Here the task is to find, among 13 crystals that contain sulfur, a crystal whose volume per atom is 14.3 Å³, with a tolerance of 0.9 Å³. Each candidate is calculated separately with PBE, running Quantum ESPRESSO. Each candidate comes with a known mean atomic mass, given in this table.

```
candidate   structure  mean atomic mass (u)
KTaSO2           P4mm                 56.82
MgZnS2            R3m                 38.45
Mg4ZnS5          C2/m                 32.29
Cs3SF           Pm-3m                 89.96
NaCrSeS           R3m                 46.50
SiSnS4          F-43m                 45.84
Cu2H2SO            Pm                 29.53
Cd6Te2SeS3       P31m                 92.07
TiSO5            Pnma                 22.85
BaAg2SnS4        I222                 75.00
Cd3Se2S          Imm2                 87.87
ZrSbS2           Pmm2                 69.28
FeCo3S8           R-3                 40.76
```

I rely on a pattern seen earlier for crystals that contain sulfur: those with a higher mean atomic mass mostly show a larger volume per atom.

1. My first choice is NaCrSeS, with a result of 19.6 Å³.
2. The result is too high. The next candidate should have a lower mean atomic mass, so I take Mg4ZnS5, with 32.29 u, and obtain 17.6 Å³.
3. That is too high, so I turn to a crystal with a lower mean atomic mass: TiSO5, at 22.85 u. It gives 14.2 Å³.

This is near enough to 14.3 Å³, and I take this crystal as the one sought.